The aim is to identify one of 9 crystals of space group P-6m2 with a maximum zone-centre phonon frequency without LO shift of 604.8 cm⁻¹, accurate to 10.0 cm⁻¹, and MACE-MPA-0 calculations in MACE are carried out candidate by candidate. The bulk modulus of each candidate is known from earlier calculations and is listed in the following table.

<table>
<tr><th>candidate</th><th>bulk modulus (GPa)</th></tr>
<tr><td>Ti3Fe3Sn2</td><td>91</td></tr>
<tr><td>TaAlMoC</td><td>185</td></tr>
<tr><td>Ca4As2Se</td><td>36</td></tr>
<tr><td>AuPd2Sn</td><td>83</td></tr>
<tr><td>CdAu2Pt2Ge</td><td>135</td></tr>
<tr><td>Th2AlAu3</td><td>101</td></tr>
<tr><td>GaFe2Si</td><td>137</td></tr>
<tr><td>CoRu2Mo</td><td>286</td></tr>
<tr><td>HfNb3N4</td><td>339</td></tr>
</table>

Earlier results for crystals of space group P-6m2 show that those with a higher bulk modulus mostly have a higher maximum zone-centre phonon frequency without LO shift, and this trend guided the choice of candidates.

The first calculation, for CoRu2Mo, returns 200.3 cm⁻¹. Because the last value is too low, HfNb3N4 is chosen next for its higher bulk modulus of 339 GPa, yielding 611.0 cm⁻¹. The crystal thus satisfies the requirement, and the search concluded after two runs.